The objective was a formation energy of -0.4964 eV/atom (tolerance 0.0500 eV/atom) for Si3N4 (Fd-3m), adjusted through the share of Si replaced by Ge. Runs were done in VASP 6.6.1 with PBEsol. Only the settings 0, 33.3, 66.7, 83.3 and 100 % were available for runs.

A first calculation at 0 % returned -1.1834 eV/atom. Since the first run was already at the limit of the range and gave too low a value, the remaining settings all lay in one direction. 33.3 % was selected next. Result: -0.8943 eV/atom. By linear estimate from the two latest runs, the target lay near 79 %. The next run used 83.3 % and gave -0.3234 eV/atom. A straight line through the last two runs reached the target at about 68 %. The nearest available setting was 66.7 %, which gave -0.5047 eV/atom. This satisfied the target value, -0.4964 eV/atom, within the tolerance. The search was stopped after four runs.